Among 12 crystals that contain tellurium, we look for an effective hole mass of 0.266 mₑ, allowing a tolerance of 0.010 mₑ. The effective hole mass is computed with WC in FLEUR, one candidate at a time. Relaxation of the crystal structures had been carried out earlier, with PBE.

The table below lists the band gap of the candidates, as obtained in earlier calculations.

| candidate | structure | band gap (eV) |
|---|---|---|
| MgZnTe2 | P-4m2 | 1.361 |
| MgTe | zinc blende | 2.201 |
| Ge2PbTe3 | P-3m1 | 0.487 |
| LiYTe2 | R3m | 1.498 |
| LaAgTeSe | P2_1/c | 0.611 |
| ScBiSb2Te4Se2 | Pm | 0.724 |
| ZnGaInTe4 | I-4 | 0.800 |
| ZnCdTe2 | P3m1 | 0.502 |
| ZnPbTeSe | P3m1 | 0.674 |
| ZnPbTeSe | R3m | 0.625 |
| ZnBeTeSe | P3m1 | 1.182 |
| In2CdTe2Se2 | C2 | 0.619 |

The choice of the next candidate follows a tendency seen in earlier results for crystals that contain tellurium, where a larger band gap mostly goes with a larger effective hole mass.

The search begins with ZnPbTeSe (P3m1). Its effective hole mass is 0.376 mₑ. Since the result is too high, the next candidate should have a smaller band gap. We choose ZnCdTe2, with 0.502 eV, and obtain 0.146 mₑ. A straight line through the last two results puts the target at a band gap of about 0.592 eV. Of the crystals left, LaAgTeSe comes nearest, with 0.611 eV, and gives 0.263 mₑ. No further crystals need to be examined, since this one meets the target within the tolerance.